Out of 10 crystals of space group I-4m2, I want one whose density comes to 4.8 g/cm³ within 0.1 g/cm³. The calculations use r2SCAN in GPAW, and I do them for one candidate at a time.

The mean atomic mass is already known for every candidate and is listed below.

| candidate | mean atomic mass (u) |
|---|---|
| CsLiAu2Cl6 | 74.6 |
| Al2InP2N | 40.8 |
| In3Sb2As | 110.5 |
| Ga2AgAsS2 | 64.4 |
| ZrBN2Cl | 33.1 |
| Ga3BiP2 | 80.0 |
| AlGa2Sb3 | 88.6 |
| Cd3Te2Se | 111.9 |
| Ti3NiPt2Ge3 | 90.0 |
| NaAgPdH4 | 34.5 |

Among crystals of space group I-4m2, a higher mean atomic mass has mostly gone with a higher density in earlier results, so I chose the next candidate on that basis.

First run: ZrBN2Cl, giving 4.0 g/cm³. Below the target, so next comes Al2InP2N, whose mean atomic mass is higher at 40.8 u. It gives 3.8 g/cm³. This is against the rule of thumb: Al2InP2N lies further from the target than before. Other factors besides mean atomic mass play a part, so I keep searching. Since the result is below the target, I picked a crystal with a higher mean atomic mass: Ga2AgAsS2, at 64.4 u. It gives 4.8 g/cm³. That is within tolerance of the target, so this is the crystal the search was for.